The question to be answered is at which strain along [11-20] under uniaxial stress the mean nearest-neighbour distance of ZnS (P6_3mc) reaches 2.3343 Å, within 0.0003 Å. It is answered by calculations with r2SCAN in the unnamed code. The settings at which a calculation may be performed are restricted to -2, -1, 0, +1 and +2 %.

First, the calculation is carried out at 0 %. The result is 2.3332 Å.

The next setting is fixed by the observation that stretching a crystal usually moves its atoms apart. As the present value is too low, the run is made at +1 %. It gives 2.3341 Å. This value is accepted, as it lies within the tolerance of the target.